Screening crystals that contain nitrogen by Debye temperature

Among 11 crystals that contain nitrogen, we want one whose Debye temperature is 607 K, within 8 K. The Debye temperature is calculated for each candidate in turn, with PET-OMAD-S in UPET. The mean atomic mass of each candidate is already known and is listed below.

```json
[
  {"candidate": "Ti2WCN2 (Imm2)", "mean atomic mass (u)": 53.27},
  {"candidate": "ZrHfMo4N6 (P312)", "mean atomic mass (u)": 61.46},
  {"candidate": "Y2Sc6AlInN10 (P1)", "mean atomic mass (u)": 36.47},
  {"candidate": "VW2CN2 (Amm2)", "mean atomic mass (u)": 76.44},
  {"candidate": "YScIn2N4 (R-3m)", "mean atomic mass (u)": 52.44},
  {"candidate": "Al2GaInN4 (Pm)", "mean atomic mass (u)": 36.82},
  {"candidate": "HfMoN (I-4m2)", "mean atomic mass (u)": 96.15},
  {"candidate": "CaZrPN (R3m)", "mean atomic mass (u)": 44.07},
  {"candidate": "Mo2AsN (P-6m2)", "mean atomic mass (u)": 70.21},
  {"candidate": "Zr3Hf2C2N3 (Immm)", "mean atomic mass (u)": 69.67},
  {"candidate": "TaWN (P4/nmm)", "mean atomic mass (u)": 126.27}
]
```

Among crystals that contain nitrogen, those with a higher mean atomic mass mostly have a lower Debye temperature, judging by earlier results. That shapes which candidate we try.

For the first candidate, CaZrPN, the Debye temperature is 506 K. We fell short, so the next pick has a lower mean atomic mass. That is Y2Sc6AlInN10, with 36.47 u, giving 710 K. The straight line through the two most recent results hits the target at about 40.31 u in mean atomic mass. Nearest remaining is Al2GaInN4, at 36.82 u, giving 611 K. This is the crystal we were looking for, so the search stops after three runs.